This search looks for the biaxial strain in the (001) plane that brings the minimum direct gap of KLaC2O6 (Cm) to 4.281 eV within 0.008 eV. All runs use PBEsol in Quantum ESPRESSO. The available settings were limited to -1.5, 0, +1.5 and +3 %.

Starting at 0 %, the calculation gives 4.256 eV. Since the value is below the target and a single run gives no direction, a second run follows at +3 %, giving 4.135 eV. That step was in the wrong direction. On the other side, at -1.5 %, the result is 4.297 eV. No available setting reaches the target of 4.281 eV within the tolerance. It lies between the results for the neighbouring settings -1.5 % and 0 %, but neither comes close enough. The closest is -1.5 %, with 4.297 eV, and a straight line between the two results reaches 4.281 eV at about -0.9 %.